# Screening of point defects in crystals that contain bismuth for a chosen change in volume per atom

This section looks among 17 point defects in crystals that contain bismuth for one whose change in volume per atom lies within 0.2 % of -1.1 %. Each candidate was calculated in turn with r2SCAN+rVV10 in VASP 6.6.1.

For each candidate, the distance to the site's neighbours was already available from earlier calculations. These values are as follows.

| candidate | crystal structure | defect | mean distance to neighbours (Å) |
|---|---|---|---|
| Ge2BiSbTe5 | R3m | 5% As | 2.579 |
| GaGe2BiTe5 | P3m1 | 20% Br | 3.278 |
| BiSb3Se6 | R3m | Ge-doped, cell of 30 atoms | 2.825 |
| GeBiSbTe4 | R3m | Se-doped, cell of 28 atoms | 2.870 |
| ScGeBiTe4 | R3m | Ga-doped, cell of 28 atoms | 3.254 |
| Bi2SeO5 | Aem2 | Hf-doped, cell of 32 atoms | 2.064 |
| Ge2Bi2Te5 | P-3m1 | As-doped, cell of 36 atoms | 2.905 |
| Bi2S2O | P4/nmm | 25% Sb | 2.267 |
| BiI | C2/m | 25% Te | 2.954 |
| GeBi2Te4 | R-3m | Br-doped, cell of 28 atoms | 3.100 |
| Bi2TeO2 | I4/mmm | 25% Sb | 2.140 |
| GeBi3SbTe7 | P3m1 | 4.76% As | 2.822 |
| GeBiSbSe4 | R3m | Pb-doped, cell of 28 atoms | 2.990 |
| Pb2Bi2Te5 | P-3m1 | 25% Ga | 2.791 |
| Bi5SbTe3Se3 | P3m1 | 6.67% Co | 2.586 |
| GeBi4Te7 | P-3m1 | Si-doped, cell of 36 atoms | 2.989 |
| GeBi4Se7 | P-3m1 | Sn-doped, cell of 36 atoms | 2.889 |

In earlier results for point defects in crystals that contain bismuth, those with a larger distance to the site's neighbours mostly had a larger change in volume per atom. I relied on this when choosing the next candidate.

A first calculation for Bi5SbTe3Se3 with 6.67% Co gave -2.5 %. To bring the value up, I chose Se-doped GeBiSbTe4, whose distance to the site's neighbours is larger at 2.870 Å. Its result was -1.0 %. That places the crystal within the tolerance, and the search among the candidates ended there.